The question here is at which strain along [1-100] under uniaxial stress the volume per atom of Ta2VN3 (P-6) reaches 10.592 Å³, to within 0.007 Å³. We answer it with PET-OMAD-S calculations in UPET. Keep in mind that the search is limited to the settings -0.8, 0, +0.8 and +1.6 %, because runs can only be carried out at these.

Our first calculation is at +0.8 %. The result is 10.570 Å³. The result so far is too low. Since stretching a crystal usually gives it more volume, the next setting should lie on the side that corrects this, so we ran +1.6 %, which gave 10.607 Å³. Neither +0.8 % nor +1.6 % gives a result within the tolerance, although the target of 10.592 Å³ lies between them and they are neighbours among the available settings. We therefore take +1.6 % as the closest, with 10.607 Å³. If the result changed linearly between the two, the target would be reached at about +1.28 %.